The question for Sr2SnPbO6 (C2/m) is at which biaxial strain in the (001) plane its volume per atom reaches 14.764 Å³, within 0.030 Å³. We answer it with CHGNet 0.3.0+D3(BJ) calculations in the chgnet package. The setup allows runs at 0, +1.5, +3 and +4.5 % only, and nothing in between.

At 0 %, the starting point, the result is 14.337 Å³. Our current value was too low. Physics helps here: stretching a crystal usually gives it more volume. That fixes the side of the next setting, +1.5 %, and the run there gave 14.553 Å³.

From a linear estimate through the last two points, the target lies near +3.0 %. We ran the closest available setting, +3 %, and obtained 14.784 Å³. That meets the target of 14.764 Å³ within the tolerance, which ends the search after three runs.